This search concerns CsClO4 (F-43m). We want its density to come to 2.97 g/cm³, within 0.01 g/cm³, by choosing the biaxial strain in the (001) plane. Each setting is calculated with PW91 in SIESTA 5.4.2. The runs are limited to 0, +0.8, +1.6 and +2.4 %.

At 0 %, the first run gives 3.08 g/cm³. Our value is too high. It is known that stretching a crystal usually lowers its density. This points to +1.6 % as the next setting. With +1.6 %, the value is 3.01 g/cm³. A linear estimate from the last two runs points to about +2.51 %. We take the nearest setting, +2.4 %. The result is 2.97 g/cm³. The value lies within the tolerance. We stop after three runs.

The table below lists all runs described above, in the order in which they were made.

```
strain (%),density (g/cm³)
0,3.08
1.6,3.01
2.4,2.97
```